Question: which of 13 crystals that contain scandium has a minimum direct gap of 2.7 eV, within 0.1 eV? Method: PBE in VASP, one candidate per run.

Below is the formation energy for every candidate. These values were calculated earlier.

<table>
<tr><th>candidate</th><th>formation energy (eV/atom)</th></tr>
<tr><td>ScAg3Cl4F2 (I4/mmm)</td><td>−1.445</td></tr>
<tr><td>ScCuSe2 (I-42d)</td><td>−0.975</td></tr>
<tr><td>ScInN2 (Cm)</td><td>−0.769</td></tr>
<tr><td>Sc2AlIn3N6 (P1)</td><td>−0.704</td></tr>
<tr><td>Sc3TaO7 (C222_1)</td><td>−3.271</td></tr>
<tr><td>Sr2ScNbO6 (I4/m)</td><td>−3.152</td></tr>
<tr><td>CaYScO4 (I4mm)</td><td>−3.200</td></tr>
<tr><td>YSc2AlO6 (R3)</td><td>−3.334</td></tr>
<tr><td>YSc3Ga2N6 (Pmm2)</td><td>−1.151</td></tr>
<tr><td>Sc4GeSnTe8 (C222)</td><td>−0.827</td></tr>
<tr><td>YSc2InN4 (I-4m2)</td><td>−1.255</td></tr>
<tr><td>Cs2ScAgCl6 (Fm-3m)</td><td>−1.822</td></tr>
<tr><td>ScAlN2 (Pna2_1)</td><td>−1.504</td></tr>
</table>

For crystals that contain scandium, the minimum direct gap mostly falls as the formation energy rises. Earlier results show this. The choice of the next candidate follows it.

1. The first run is for YSc2AlO6. Its minimum direct gap is 4.4 eV.
2. This is too high. A crystal with a higher formation energy is next: ScAlN2, with −1.504 eV/atom. It gives 3.1 eV.
3. A straight line through the last two results puts the target at a formation energy of about −0.941 eV/atom. Of the candidates left, ScCuSe2 comes nearest, with −0.975 eV/atom. It gives 1.3 eV.
4. By a straight line through the last two results, the target lies at a formation energy of about −1.386 eV/atom. Among those not yet calculated, ScAg3Cl4F2 is closest, with −1.445 eV/atom. Its result is 2.8 eV.

That is close enough to 2.7 eV. This crystal is the one looked for.